Target for this search: a density of 5.489 g/cm³ for SnSiO4 (Cmmm), within 0.008 g/cm³, set by choosing the biaxial strain in the (010) plane. The runs are done with PBE in SIESTA. For now, the runs are limited to the settings 0, +0.5, +1 and +1.5 %.

Starting at 0 %, the calculation gives 5.595 g/cm³. At present the value is too high. Physics tells us that stretching a crystal usually lowers its density, so +1 % comes next. Its result is 5.493 g/cm³. This lies within the tolerance, so the search ends here.